The task is to find, among 13 crystals that contain nickel, a crystal whose formation energy is -1.1284 eV/atom to within 0.0400 eV/atom. Each candidate is calculated separately using ABINIT 10.8.3 with PBE. Earlier calculations already provide the mean nearest-neighbour distance of each candidate. I list these values here.

| candidate | mean nearest-neighbour distance (Å) |
|---|---|
| NiRu2Mo (P-6m2) | 2.62 |
| TiNi (P4/nmm) | 2.51 |
| AlNiCu2 (F-43m) | 2.50 |
| AlCoNiIr (F-43m) | 2.53 |
| TaNi3 (I4/mmm) | 2.57 |
| Al3Ni2Rh (P4/mmm) | 2.53 |
| CoNiRu2 (P-6m2) | 2.55 |
| NiIrRu2 (P-6m2) | 2.60 |
| AlNiCu (P3m1) | 2.49 |
| Al4NiPt3 (R3) | 2.53 |
| Ta3Ni (Cu3Au type) | 2.86 |
| NiMo3 (Cu3Au type) | 2.74 |
| Na2NiO2 (Immm) | 2.08 |

To choose the next candidate, I relied on earlier results for crystals that contain nickel: in these, a larger mean nearest-neighbour distance mostly comes with a higher formation energy.

The first calculation, for TiNi, gives -0.3126 eV/atom. Above target, so the next candidate is Na2NiO2, with a smaller mean nearest-neighbour distance of 2.08 Å. It gives -1.1544 eV/atom. With this result, I have found the crystal I was looking for, after two runs.